Which of 8 crystals of space group Imm2 has a Fermi velocity of 4.345 ×10⁵ m/s, within 0.060 ×10⁵ m/s? The Fermi velocity is calculated with LAK in VASP, one candidate at a time. Geometries come from a prior relaxation with PBE. For all candidates the mean atomic mass is known and listed below.

| candidate | mean atomic mass (u) |
|---|---|
| WMoN2 | 77.0 |
| FePdPt | 119.1 |
| AlWN2 | 59.7 |
| VWN2 | 65.7 |
| FeNiPt | 103.2 |
| TaWN2 | 98.2 |
| CrWN2 | 66.0 |
| TaMoN2 | 76.2 |

Earlier results for crystals of space group Imm2 show that a higher mean atomic mass mostly goes with a higher Fermi velocity. This guides the choice of candidates.

First candidate: TaWN2. Its Fermi velocity comes out as 5.416 ×10⁵ m/s. Too high. Next is a crystal with a lower mean atomic mass: WMoN2, at 77.0 u. It gives 5.880 ×10⁵ m/s. The result for WMoN2 moved away from the target, against the rule of thumb, so mean atomic mass is not all that counts. Next, AlWN2 was chosen for its lower mean atomic mass of 59.7 u, since the previous value was too high. It yields 4.342 ×10⁵ m/s. This is within the tolerance, and the search stops at this crystal after three runs.